ZrS2 (CdI2 type): finding the right biaxial strain in the plane normal to [001] for a target band gap

Looking for the biaxial strain in the plane normal to [001] that puts the band gap of ZrS2 (CdI2 type) at 0.06 eV to within 0.02 eV, using PBEsol calculations in the unnamed plane-wave code. The available settings are limited to -3, -2.5, -2, -1.5, -1, -0.5, 0, +0.5, +1, +1.5, +2 and +3 %, and the answer must be sought among these.

Starting point +1.5 %, result 0.41 eV.

Too high so far. To see which direction helps, a second run at −1.5 %: 0.17 eV.

The linear estimate says about −2.88 %. We ran the nearest available setting, −3 %, and got 0.00 eV.

Drawing a straight line through the last two points puts the target near −2.47 %. So next is −2.5 %: 0.07 eV.

This falls within the tolerance of the target, and the search ends after four runs.